Find, with rVV10 in the unnamed plane-wave code, the strain along [11-20] under uniaxial stress that gives CrMo3Se4S4 (P3m1) a transverse strain of 0.357 % within 0.040 %. The search is restricted to the settings -1.6, -0.8, +0.8 and +1.6 %.

First, at +1.6 %, the result is −0.352 %.

Value too low. Since a crystal that is stretched in one direction usually shrinks across it, next: −0.8 %, giving 0.178 %.

Drawing a straight line through the last two results gives roughly −1.61 %. The closest setting, −1.6 %, yields 0.367 %.

This lies within the tolerance. Done after three runs.